**How the biaxial strain in the (11-20) plane must be set to reach the wanted mean nearest-neighbour distance in GeSn (R-3m)**

Which biaxial strain in the (11-20) plane gives GeSn (R-3m) a mean nearest-neighbour distance of 2.5697 Å, within 0.0020 Å? Runs with GFN1-xTB in tblite 0.8.0 settle this. The runs are restricted to -4.5, -3, -1.5 and 0 %, and no other settings are available.

At 0 % the result is 2.6067 Å. At present the value is too high. It is known that stretching a crystal usually moves its atoms apart, so the search moves to -3 %. This gives 2.5696 Å. This is within the tolerance of the target, so the search ends here.